Which of 12 crystals of space group R-3 that contain selenium has a lattice parameter a of 8.650 Å, within 0.100 Å? To answer this, the lattice parameter a was calculated one candidate at a time using MACE-MPA-0 in MACE. For each candidate, the mean atomic mass is already known, as shown in the table below.

```
candidate  mean atomic mass (u)
Mg3SeO6                    24.8
Fe5CuSe6                   68.0
PdPt3Se8                  110.3
AlGaSe3                    66.7
Pd3PtSe8                   95.5
NiMo6Se8                   84.4
Mn5CuSe6                   67.7
MgGeSe3                    66.8
CoMo6Se8                   84.4
Ni5CuSe6                   69.2
LaMo6Se8                   89.8
MnMo6Se8                   84.2
```

The choice of candidates was guided by earlier results for crystals of space group R-3 that contain selenium, which show that those with a higher mean atomic mass mostly have a larger lattice parameter a as well.

I started with LaMo6Se8, and its lattice parameter a comes out as 9.624 Å.

Since the result is too high, I chose a crystal with a lower mean atomic mass next, namely Ni5CuSe6 (69.2 u), and it gives 6.451 Å.

The last two results give a straight line that reaches the target at a mean atomic mass of roughly 83.5 u, and MnMo6Se8, whose mean atomic mass of 84.2 u is nearest among those left, gives 9.614 Å.

Because none of the untried candidates has a mean atomic mass between 69.2 u and 84.2 u, which is where the results and the search rule place the wanted crystal, we stopped after three runs. The closest value belonged to MnMo6Se8, namely 9.614 Å.